**Dependence of the volume per atom of SiSn3C4 (P-43m) on biaxial strain in the (001) plane, with a search for a set value**

The question addressed here is at which biaxial strain in the (001) plane the volume per atom of SiSn3C4 (P-43m) equals 14.210 Å³ to within 0.020 Å³. Calculations with PBEsol in VASP are used to answer it. The available runs are restricted to the settings -0.75, 0, +0.75 and +1.5 %.

The search starts at 0 %, where the result is 14.329 Å³. The last value was too high. Because stretching a crystal usually gives it more volume, the search continued at -0.75 %, where the value is 14.208 Å³. This meets the target within the tolerance, and the search is concluded.